### Screening crystals that contain aluminium for a target Debye temperature

Calculations with SevenNet-l3i5 in SevenNet are run on 11 crystals that contain aluminium in turn. The aim is a Debye temperature of 280 K. The tolerance is 20 K.

For all candidates, the mean atomic mass is known in advance. It is listed in the following table.

| candidate | mean atomic mass (u) |
|---|---|
| Al4CdSnO8 (C2/m) | 33.36 |
| Al2Ga2AsP3 (Fmm2) | 45.16 |
| Al7Ni5Pt2 (P2/m) | 62.32 |
| ZnAl4SnO8 (C2/m) | 30.00 |
| CaLiAlCu (F-43m) | 34.39 |
| ScAl3O6 (R3) | 22.19 |
| TaAlPb2O6 (P4/mmm) | 71.83 |
| Sc2AlBiO6 (R3) | 42.19 |
| Al3CuAg (P3m1) | 50.47 |
| MgAlGaO4 (Imma) | 26.43 |
| Hf3V3Al6C10 (P-3m1) | 44.10 |

In earlier results for crystals that contain aluminium, the mean atomic mass and the Debye temperature mostly move in opposite directions. Candidates with a higher mean atomic mass are therefore expected to have a lower Debye temperature. This guides the choice.

1. The search begins with Al4CdSnO8, which gives a Debye temperature of 503 K.
2. The value exceeds the target. A crystal with a higher mean atomic mass is chosen next: Al2Ga2AsP3, at 45.16 u. It gives 392 K.
3. The linear estimate through the last two points is a mean atomic mass of about 57.07 u. No remaining candidate matches it exactly. Al7Ni5Pt2 is nearest, at 62.32 u, and gives 279 K.

Its result matches the target of 280 K within the tolerance. This crystal is the one sought.